Goal: a band gap of 1.662 eV, within 0.200 eV, among 12 crystals that contain carbon. One candidate per run, calculated with r2SCAN+D3(BJ) in the unnamed code. Earlier calculations give the mean nearest-neighbour distance of each candidate:

| candidate | mean nearest-neighbour distance (Å) |
|---|---|
| C4S3Cl4 (P-1) | 1.656 |
| C4S3Br4 (P-1) | 1.718 |
| H5C9SClO (P-1) | 1.266 |
| H2C9S2I2N2 (P-1) | 1.414 |
| CaH6C2 (P2_1/c) | 1.244 |
| H4CSN2 (P-42_1m) | 1.141 |
| Mg3RuC4 (Immm) | 1.804 |
| H4CSN2 (P2_1/c) | 1.142 |
| MgH6C2 (P2_1/c) | 1.216 |
| C4S3F4 (P-1) | 1.486 |
| ZnH10C10N2F4 (P2_1/c) | 1.226 |
| TaNbC2 (R-3m) | 2.222 |

Earlier results for crystals that contain carbon indicate that those with a larger mean nearest-neighbour distance mostly have a smaller band gap, and the search uses this.

First, MgH6C2 is calculated. Its band gap is 4.108 eV. Too high. A candidate with a larger mean nearest-neighbour distance is next, Mg3RuC4 (1.804 Å), which gives 0.000 eV. From a straight line through the last two runs, the target lies near a mean nearest-neighbour distance of 1.566 Å. C4S3F4 (1.486 Å) is nearest among the rest and gives 2.403 eV. The linear estimate from the last two results is a mean nearest-neighbour distance of about 1.584 Å. The closest candidate left is C4S3Cl4, at 1.656 Å, which gives 1.978 eV. The last two results give a linear estimate of about 1.782 Å for the mean nearest-neighbour distance, so C4S3Br4, at 1.718 Å, is next. It gives 1.517 eV. With this crystal the target 1.662 eV is met, and the search ends after five runs.